Which of the 11 crystals that contain nitrogen has a density within 0.20 g/cm³ of 4.36 g/cm³? I calculated the candidates in turn with PBE, using CP2K. Each candidate's mean atomic mass, which was available beforehand, is given below.

| candidate | mean atomic mass (u) |
|---|---|
| SrZrN2 (R-3m) | 51.7 |
| Ti2NbMoN4 (P3m1) | 42.6 |
| Sc4GaIn2N7 (Imm2) | 41.2 |
| B4Sb2PN (R3m) | 41.5 |
| Al3InN4 (P3m1) | 31.5 |
| Zr2NbCN2 (I4mm) | 52.6 |
| Zr2HfTiN4 (Pmm2) | 58.1 |
| ZrNb4C2N3 (R3m) | 52.9 |
| VCrMo2N4 (P-3m1) | 43.9 |
| Sc2AlGa2N5 (I-4m2) | 32.6 |
| TaNbN2 (Amm2) | 75.5 |

The choice of the next candidate is guided by earlier results for crystals that contain nitrogen, in which a higher mean atomic mass mostly coincided with a higher density.

The calculation for SrZrN2, the first candidate, gives 5.76 g/cm³. That is too high, so the next candidate should have a lower mean atomic mass: VCrMo2N4, at 43.9 u. It gave 7.75 g/cm³. The result for VCrMo2N4 moved away from the target, against the rule of thumb, so the mean atomic mass is evidently not all that counts. Since the result is above the target, I chose a crystal with a lower mean atomic mass, namely Al3InN4 (31.5 u), which gave 4.37 g/cm³. With this result, the crystal sought has been found, after three runs.